Using VASP at the PBEsol level, we searched for the share of Pt replaced by Rh giving Pt (fcc) a Grüneisen parameter of 2.347, within 0.010. Calculations can only be run at the following settings: 0, 25, 50, 75 and 100 %.

At 0 % the result is 2.572.

Starting from an extreme setting gave a value above the target. That leaves only the settings on one side, and 25 % comes next, at 2.462.

Drawing a straight line through the last two results suggests about 51 %. The nearest setting we can use is 50 %, giving 2.392.

A straight line through the last two runs reaches the target at about 66 %. The nearest available setting is 75 %, which gives 2.345.

This is close enough to 2.347, and the search ends after four runs.